This page records a search among 13 sheets that contain tellurium for an interlayer binding energy of 0.4889 J/m², with a tolerance of 0.0100 J/m². Each candidate is calculated in turn with MACE-MPA-0+D3(BJ) in MACE.

Earlier calculations provide the layer spacing for every candidate, shown here.

| candidate | form | layer spacing (Å) |
|---|---|---|
| ScSbTeSe2 | parallel, Te over Se | 10.495 |
| Bi2Te2Se | parallel, Te over Se | 10.091 |
| BiSbTe3 | parallel, Te over Te | 11.277 |
| Sb2Te3 | parallel, Te over Sb | 10.277 |
| GaInTeSe | turned 180°, Te over Se | 9.251 |
| WTeSe | turned 180°, Se over a hollow | 6.571 |
| BiSbTe2Se | turned 180°, Te over Sb | 10.096 |
| GaTe | turned 180°, Te over Ga | 8.206 |
| BiSbTeSe2 | parallel, Se over Bi | 9.907 |
| Sb2Te2Se | turned 180°, Te over Se | 10.826 |
| WTeS | turned 180°, S over a hollow | 6.429 |
| MoTeS | turned 180°, S over Mo | 6.612 |
| InSbTe2Se | parallel, Te over In | 9.827 |

In earlier work on sheets that contain tellurium, the interlayer binding energy has generally been lower where the layer spacing is larger, so we pick candidates with that in mind.

A first calculation, for GaInTeSe, yields an interlayer binding energy of 0.1874 J/m². The result is too low. Choosing a smaller layer spacing, we take WTeS, whose layer spacing is 6.429 Å, and get 0.7400 J/m². The linear estimate from the last two results is a layer spacing of about 7.711 Å. The closest remaining candidate is GaTe, at 8.206 Å, which gives 0.2809 J/m². The value falls short of the target, which points to a smaller layer spacing. The next candidate is WTeSe, with 6.571 Å, giving 0.6016 J/m². The last two results, taken on a straight line, reach the target at a layer spacing of approximately 7.146 Å. The candidate closest to this value is MoTeS (6.612 Å), for which the result is 0.5084 J/m². We have stopped the search here. The closest value we found was 0.5084 J/m², for MoTeS, whereas the results to date and the guiding rule put the layer spacing of the wanted crystal between 6.612 Å and 8.206 Å. None of the candidates not yet tried lies within that window.